The aim was a uniaxial stress of 0.282 GPa for Ge4Se3S (Pm), within 0.050 GPa, by varying the strain along [010] under uniaxial stress. Calculations used rev-vdW-DF2 in VASP. Only -1, -0.5, +0.5 and +1 % are available as settings for the runs.

Starting at -0.5 %, we obtain -0.264 GPa. It is known that more stretching needs more tensile stress. The result so far was too low, so the next setting was +0.5 %. This gave 0.270 GPa. This is within the tolerance, and the search ends.